This section concerns the isotropic strain needed for the shortest interatomic distance of Ta (bcc) to reach 2.804 Å, within a tolerance of 0.005 Å. I ran PBE calculations in the unnamed code at successive settings. Calculations can be carried out only at the following settings: -2.56, -1.43, 0 and +1.28 %.

I started the search at 0 %, which gave 2.876 Å. Given that stretching the lattice lengthens the bonds, and that the value so far was too high, the appropriate next setting was -2.56 %. At this setting I found 2.802 Å. This lies within the tolerance around the target of 2.804 Å, so I ended the search after two runs.